## Mean nearest-neighbour distance of In2AsP (R3m) as a function of biaxial strain in the (0001) plane

The biaxial strain in the (0001) plane is varied until the calculated mean nearest-neighbour distance of In2AsP (R3m) comes within 0.0020 Å of 2.6241 Å. All runs use PBE in GPAW. Results may be obtained at -1.5, 0, +1.5 and +3 %, but not at intermediate or other settings.

Starting at 0 %, the calculation gives 2.6018 Å. At this stage the result was too low. It is known that stretching a crystal usually moves its atoms apart. Accordingly, the search moved to +1.5 %, where the calculated value was 2.6156 Å. The straight line through the two most recent points crosses the target at about +2.4 %. A run at +3 %, the nearest available setting, gives 2.6254 Å. This satisfies the tolerance. In total the search comprised three runs.